Search across 15 crystals of space group P3m1. Target minimum optical phonon frequency: 140.19 cm⁻¹ ± 3.00 cm⁻¹. Each candidate is run with PET-OMat-S in UPET 0.3.1. For each candidate, mean nearest-neighbour distance is already known from earlier calculations:

\begin{tabular}{lr}
\hline
candidate & mean nearest-neighbour distance (Å) \\
\hline
Cu2AgRh & 2.60 \\
GaIn2Sb2P & 2.65 \\
VGaSiC & 2.02 \\
ZrCdSbN & 2.28 \\
ScAl4BN6 & 1.84 \\
TaW3CN3 & 2.18 \\
ScGaN2 & 2.01 \\
ZrTiTa2Co8 & 2.49 \\
AlWCN & 1.97 \\
MnCdPI & 2.73 \\
InCoAgPd & 2.71 \\
Mn2CdHgS4 & 2.48 \\
CoPtRuSi6 & 2.37 \\
HgSn2Te2Se & 3.07 \\
MoSnPbC & 2.26 \\
\hline
\end{tabular}

Earlier results on crystals of space group P3m1 show a trend: where mean nearest-neighbour distance is larger, minimum optical phonon frequency is mostly lower. Candidates are chosen with this in mind. Starting point InCoAgPd, result 65.74 cm⁻¹. Result too low. Next candidate ScGaN2, mean nearest-neighbour distance 2.01 Å, smaller than before. Result 140.54 cm⁻¹. Target met. This crystal ends the search after two runs.